# Thickness of a film with (110) faces and the electron affinity of Si2N2O (Cmc2_1)

Problem: determine the thickness of a film with (110) faces that gives Si2N2O (Cmc2_1) an electron affinity of 2.83 eV ± 0.02 eV. Method: HSE06@PBE, as run in GPAW. The structures were not relaxed with the method used here but were obtained earlier with r2SCAN. The admissible settings are 4.7, 9.4, 14.2 and 18.9 Å, and no values between them are computed.

The search starts at 9.4 Å. The result there is 2.47 eV.

This is too low. One run does not show which direction to take, so a second run is made at 18.9 Å, giving 2.38 eV.

That step increased the distance to the target. A run on the opposite side, at 4.7 Å, gives 2.83 eV.

Since this value is within the tolerance, no further run is needed. In total, the search took three runs.